For NaH (rock salt), the share of Na replaced by Li giving a lattice parameter a of 4.509 Å (within 0.040 Å) is determined by a series of vdW-DF-cx runs in SIESTA. Calculations are available for 0, 25, 50, 75 and 100 % only.

At 25 %, the first run yields 4.721 Å. This is too high, and the direction of the required change is not known from one run, so a second run is made at 50 %. It gives 4.530 Å. The target of 4.509 Å is met within the tolerance, and the search is stopped.